We have 13 crystals that contain bismuth and want one with a mean nearest-neighbour distance of 2.83 Å, give or take 0.04 Å. Each candidate gets its own r2SCAN+rVV10 calculation in the unnamed code. The mean atomic mass of every candidate is already known, as the table below lists.

```
candidate      structure  mean atomic mass (u)
Ni4Sn2BiSb        I4/mmm                100.37
LaGa2BiO6          I-42m                 58.33
AuPtSn6Bi2            C2                152.23
GeBi3SbSe7          P3m1                114.51
Al3In3Bi3As2P         Cm                102.76
LaBiS2O           P4/nmm                 85.60
SnBiSbTe4           C2/m                137.12
Y2Bi2AsCl           P3m1                117.69
Pb2Bi2Te5          P-3m1                163.37
Sr2Ti2Bi2OF2      I4/mmm                 82.55
Ge2BiSbSe5           R3m                 96.76
Ba2TaBiO6            R-3                 76.06
GeBiSbTe4           R-3m                130.54
```

Earlier results for crystals that contain bismuth show that those with a higher mean atomic mass mostly have a larger mean nearest-neighbour distance as well. This trend guides the choice of candidates. We begin with Ni4Sn2BiSb, which gives 2.59 Å. The result falls short. The next candidate, Y2Bi2AsCl, has a higher mean atomic mass of 117.69 u and yields 2.96 Å. The last two results, joined by a straight line, suggest a mean atomic mass of about 111.60 u. Among those left, GeBi3SbSe7 (114.51 u) fits best. Its result is 2.85 Å. With that, the search finds its crystal and ends.